Candidates are 12 crystals of space group Pm that contain oxygen. Want bulk modulus at 110 GPa, within 5 GPa. MACE-MPA-0 in MACE 0.3.16, one at a time.

Known from earlier runs: the volume per atom of each candidate. See the table.

```
candidate     volume per atom (Å³)
Si2SnPbO8                     10.7
HfTi2TaO8                     11.7
Cs2Y2S3O                      27.3
MgCdCu2O4                     13.0
MgSc2Al2CdO8                  11.6
Hf2SiGeO8                     10.7
Lu4S3O3                       18.4
MgZn2SnO4                     14.1
TaNbV2O10                     13.6
ZrHfTiVO8                     19.2
InFeH2O4                       9.6
La2YScO6                      16.9
```

Earlier results on crystals of space group Pm that contain oxygen: as the volume per atom rises, the bulk modulus mostly falls. A larger volume per atom usually means a lower bulk modulus. This guides which candidate to try.

1. Began with HfTi2TaO8, which gives 173 GPa.
2. The value is too high. With a larger volume per atom of 16.9 Å³, La2YScO6 is next and gives 79 GPa.
3. From the last two results, a straight line points to a volume per atom of about 15.2 Å³. Ran MgZn2SnO4 (14.1 Å³): 75 GPa.
4. Wrong direction with MgZn2SnO4, despite its volume per atom. Keep searching. Under target, so smaller volume per atom next. Candidate MgCdCu2O4, volume per atom 13.0 Å³. Result: 106 GPa.

The crystal we looked for is found. The search ends.